## Finding the pressure that gives ZnTe (wurtzite) a target lattice parameter a

For ZnTe (wurtzite), I need the pressure that brings the lattice parameter a to 4.14 Å, within 0.01 Å. The runs use PBEsol in VASP. Only 0, 1.5, 3 and 6 GPa can be computed, so I stay with those.

At 0 GPa the result is 4.28 Å. So far the result is too high. I know that pressure usually shortens the lattice parameters. That points to 3 GPa, and there I got 4.20 Å. Drawing a straight line through the last two results, I expect the target at about 5.3 GPa. At 6 GPa, the nearest setting, the result is 4.14 Å. This result is within the tolerance, so no further runs are needed.